Which of 12 crystals that contain oxygen has a mean nearest-neighbour distance of 2.26 Å, within 0.01 Å? We calculate the mean nearest-neighbour distance for one candidate at a time, with CHGNet 0.3.0 in the chgnet package.

The mean atomic mass needs no new calculation. The table shows it for each candidate.

| candidate | mean atomic mass (u) |
|---|---|
| LiNbO2 (P6_3/mmc) | 33.0 |
| BaNb2PbO6 (P4mm) | 62.6 |
| Ba2ZrTaO6 (P4/mmm) | 64.3 |
| Ca2Ta2O7 (Fd-3m) | 50.4 |
| Bi2TeO2 (I4/mmm) | 115.5 |
| LiLa2FeO6 (R-3) | 43.7 |
| Sr2TiSnO6 (P4/mmm) | 43.8 |
| TaVO5 (I4mm) | 44.6 |
| La2LuScO6 (Pm) | 59.4 |
| BaSrTi2O6 (Fm-3m) | 41.7 |
| Ti3VO8 (Immm) | 26.9 |
| BaCaMn2O6 (P4/mmm) | 38.3 |

Earlier data on crystals that contain oxygen show a trend. Those with a higher mean atomic mass mostly also have a larger mean nearest-neighbour distance. We let this trend guide the search. TaVO5 goes first. It gives 1.83 Å. We need a higher value, so we move to a higher mean atomic mass. Bi2TeO2 has 115.5 u and gives 2.58 Å. This is too high. So we pick a crystal with a lower mean atomic mass: Ba2ZrTaO6, with 64.3 u. It gives 2.25 Å. This is within the tolerance of the target, and the search stops after three runs.